This search looks for the shear strain between [001] and [110] at which the minimum direct gap of GaP (zinc blende) equals 1.43 eV, to within 0.02 eV. All runs are done with WC in GPAW 26.7.0. Runs can only be done at 0, +1.5, +3 and +4.5 %.

At +4.5 %, the first value is 1.39 eV.

The first run used a setting at one end of the range, and its result was too low. Only settings on one side of it remain. The next run uses +3 % and gives 1.48 eV.

Among the available settings, none hits the target. The results for +3 % and +4.5 % bracket 1.43 eV, and these two settings are neighbours. The better of them is +4.5 %, with 1.39 eV. By linear interpolation, the target would be reached at roughly +3.8 %.